Calculations with r2SCAN in VASP are carried out on 13 aluminium-doped crystals that contain selenium, one at a time, to find one with a maximum gap near the Fermi level of 0.554 eV, within 0.050 eV.

The change in volume per atom of each candidate is known from earlier calculations and is listed below.

| candidate | crystal structure | defect | change in volume (%) |
|---|---|---|---|
| Zn3Cd3SeS5 | Cm | Al-doped, cell of 24 atoms | 1.77 |
| ZnHgSeS | Pmm2 | Al-doped, cell of 32 atoms | -0.47 |
| CdPbSe2 | P6_3mc | Al-doped, cell of 32 atoms | -0.16 |
| MgPb2SeS2 | Immm | Al-doped, cell of 30 atoms | -0.90 |
| Ge2TeSe | P3m1 | Al-doped, cell of 36 atoms | -0.90 |
| ZnCd2SeS2 | Imm2 | Al-doped, cell of 30 atoms | 1.35 |
| TiSn3SeS7 | Cm | Al-doped, cell of 24 atoms | -2.80 |
| Cd4TeSe3 | P3m1 | Al-doped, cell of 32 atoms | -0.04 |
| GaCuSe2 | I-42d | Al-doped, cell of 32 atoms | -0.12 |
| Zn2CdSe3 | P3m1 | Al-doped, cell of 24 atoms | 1.93 |
| MgZn2Se3 | P3m1 | Al-doped, cell of 24 atoms | 1.99 |
| MgPbTeSe | R3m | Al-doped, cell of 28 atoms | -1.70 |
| Cd4Te2SeS | R3m | Al-doped, cell of 32 atoms | -0.52 |

Among aluminium-doped crystals that contain selenium, a larger change in volume per atom has mostly been found together with a larger maximum gap near the Fermi level in earlier results, and the search is directed accordingly. The first candidate is Al-doped MgPbTeSe, whose maximum gap near the Fermi level comes out as 0.727 eV. The value lies above the target. The search therefore moves to Al-doped TiSn3SeS7, whose change in volume per atom of -2.80 % is smaller, and obtains 0.554 eV. This crystal is therefore the one sought, and the search ends after two runs.